We want to find the biaxial strain in the (001) plane at which the density of TiMo2SnS8 (C2/m) comes to 4.05 g/cm³, to within 0.01 g/cm³, and use PBE calculations in VASP 6.6.1 for this purpose. Runs exist for -0.8, 0, +0.8 and +1.6 % and for no other settings, so the question has to be answered on this grid.

The search begins at −0.8 %, where the value is 4.13 g/cm³. Our current result is too high. We know from physics that stretching a crystal usually lowers its density. This points to +0.8 % as the next setting, and the calculation gives 4.03 g/cm³. Since the results at −0.8 % and +0.8 % bracket the target, we choose 0 %, which lies between them, and obtain 4.08 g/cm³. The settings 0 % and +0.8 % are neighbours in the available range, and the target of 4.05 g/cm³ lies between their results, yet neither result falls within the tolerance. The closer of the two is +0.8 %, with 4.03 g/cm³. A straight line between the two results reaches the target at about +0.48 %.